Given 11 crystals that contain gallium, we look for one whose volume per atom equals 11.96 Å³ within 0.50 Å³, calculating candidates one by one with PET-MAD-S 1.6 in UPET 0.3.1. The candidates and their known mean atomic masses:

```
candidate       structure  mean atomic mass (u)
Al2GaAs2P            P3m1                  50.8
AlGa3Sb2As2          Pmm2                  78.7
Mg4Ga2Ag2Se3S5         P1                  53.1
GaIn2SbP2            I4mm                  80.5
Ga2InSb2As             Cm                  95.5
Zr2Ga              I4/mcm                  84.1
GaIn2AsP2              Cc                  72.7
GaGeSn2                Cm                  94.9
Ga3InN4              P3m1                  47.5
Al2GaInSbAsP2          Pm                  62.1
YGaN2                R-3m                  46.7
```

Among crystals that contain gallium, a higher mean atomic mass mostly goes with a larger volume per atom, according to earlier results. The search uses this rule.

The first run concerns GaGeSn2 and gives 22.96 Å³.

The value exceeds the target, so the choice moves to a lower mean atomic mass. Mg4Ga2Ag2Se3S5 (53.1 u) gives 23.45 Å³.

The result for Mg4Ga2Ag2Se3S5 moved away from the target, against the rule of thumb. The mean atomic mass is therefore not the only factor. The search continues. Since the value is too high, YGaN2 is taken next for its lower mean atomic mass of 46.7 u. The result is 11.93 Å³.

The search therefore ends with this crystal.